Task: among 11 crystals of space group R3m, find one with an elastic constant C12 of 75 GPa (tolerance 4 GPa). Method: SevenNet-0, in SevenNet 0.13.0, one candidate per run.

Earlier calculations give the following values of mean nearest-neighbour distance for the candidates.

\begin{tabular}{lr}
\hline
candidate & mean nearest-neighbour distance (Å) \\
\hline
Li2Zn2PN & 2.21 \\
Mg4TeSeS2 & 2.54 \\
MgZnCd3Te5 & 2.80 \\
Ti4CrFe2Co & 2.54 \\
AlGaIn3P5 & 2.46 \\
Rb2Ba3Sr3 & 4.26 \\
Zn4SnO5 & 2.03 \\
MgZnCd2O4 & 2.05 \\
Sc2Zn2CdO6 & 2.05 \\
Na2Li2SeS & 2.72 \\
CaPt3PbO8 & 2.10 \\
\hline
\end{tabular}

Among crystals of space group R3m, a larger mean nearest-neighbour distance has mostly gone with a lower elastic constant C12 in earlier results. The choice of candidate follows this trend. Run 1, AlGaIn3P5: 45 GPa. Too low. Next candidate, smaller in mean nearest-neighbour distance: MgZnCd2O4 (2.05 Å), with 74 GPa. This meets the target of 75 GPa, so the search ends with this crystal.